Which of 15 crystals that contain cobalt has a band gap on the k-point mesh of 0.91 eV, within 0.08 eV? I calculate the band gap on the k-point mesh with PBE+U in VASP 6.6.1, one candidate at a time. Gaps under 0.1 eV are given as zero.

I start from the formation energy of each candidate, known from earlier calculations:

| candidate | structure | formation energy (eV/atom) |
|---|---|---|
| Sr4NbCoO8 | Cmmm | -2.908 |
| CoTeO4 | P2_1/c | -1.460 |
| CoNi9Cu2O16 | P-4m2 | -1.053 |
| PrCoO3 | Pnma | -2.559 |
| EuCoSn3 | Cmmm | -0.321 |
| LaMn6CoO12 | C2/m | -2.162 |
| GdCo2Ge | Pnma | -0.339 |
| Ca6FeCo3O12 | R32 | -2.457 |
| BaSr2Co2O6 | I4/mmm | -2.302 |
| Cr4FeCoO8 | Imm2 | -2.152 |
| Fe2Co3AgO8 | R3m | -1.283 |
| CsRb2CoF6 | P-1 | -2.737 |
| Ba3CoSb2O9 | P6_3/mmc | -2.461 |
| Cs2LiCoF6 | P-3m1 | -2.798 |
| Co3Cu3WO8 | R-3m | -1.170 |

I choose the next candidate using a trend from earlier results: in crystals that contain cobalt, a higher formation energy mostly comes with a smaller band gap on the k-point mesh. My first calculation is for LaMn6CoO12, and it gives 0.00 eV. Too low, so the next candidate should have a lower formation energy. I pick Sr4NbCoO8, with -2.908 eV/atom, which gives 1.74 eV. A straight line through the last two results puts the target at a formation energy of about -2.552 eV/atom. Of the crystals left, PrCoO3 comes nearest, with -2.559 eV/atom, and it gives 1.32 eV. To bring the value down, I go to a crystal with a higher formation energy: BaSr2Co2O6 (-2.302 eV/atom). It gives 0.95 eV. That matches the target of 0.91 eV, and I stop after four runs.